We want the pressure at which the maximum zone-centre phonon frequency without LO shift of SiC (wurtzite) reaches 827.4 cm⁻¹, within 1.0 cm⁻¹. PBE calculations in SIESTA 5.4.2 answer this. The runs exist for 0, 1.5, 3 and 6 GPa, and for no other settings.

The search starts at 6 GPa, with a result of 850.8 cm⁻¹. The first run used a setting at one end of the range and gave a value that is too high. Only settings on one side remain. The next run therefore uses 3 GPa, which gives 839.0 cm⁻¹. The linear estimate from the last two runs is about 0.1 GPa. The nearest setting we can use is 0 GPa. The result is 827.3 cm⁻¹. This meets the target of 827.4 cm⁻¹. The search ends.

Read the table from top to bottom to follow the runs as they happened.

| pressure (GPa) | max. phonon at Γ, no LO shift (cm⁻¹) |
|---|---|
| 6 | 850.8 |
| 3 | 839.0 |
| 0 | 827.3 |